Which of the crystals that contain nitrogen reaches the wanted longitudinal speed of sound

We searched 13 crystals that contain nitrogen for one with a longitudinal speed of sound of 9.6 km/s, to within 0.1 km/s. Candidates were calculated one after the other with PET-MAD-S 1.6 in UPET 0.3.1. The following table lists the mean nearest-neighbour distance of each candidate, taken from earlier calculations.

```
candidate   structure  mean nearest-neighbour distance (Å)
ScAl2GaN4        P4mm                                2.001
Ti3CN2           C2/m                                2.114
AlGa4N5          R-3m                                2.084
ScGa2In3N6         Cm                                2.031
Mg3BN3         P4/mmm                                1.753
Zr3Hf2N5         R-3m                                2.270
Ba2Zr2N3F3       P4mm                                2.245
Al4PN3           P3m1                                1.943
Zr4AlSiN2       P-6m2                                2.430
NbMo3N4         P-3m1                                2.183
Al2PN             R3m                                2.023
NbMoN2           Imm2                                2.194
NaScNCl           R3m                                2.392
```

For crystals that contain nitrogen, earlier results indicate that the longitudinal speed of sound is mostly lower where the mean nearest-neighbour distance is larger. The choice of candidates follows this trend. The search begins with NaScNCl. Its longitudinal speed of sound is 6.6 km/s. Too low a value calls for a smaller mean nearest-neighbour distance. The next candidate is ScAl2GaN4, at 2.001 Å, and it gives 9.6 km/s. With this result, the crystal is identified after two runs.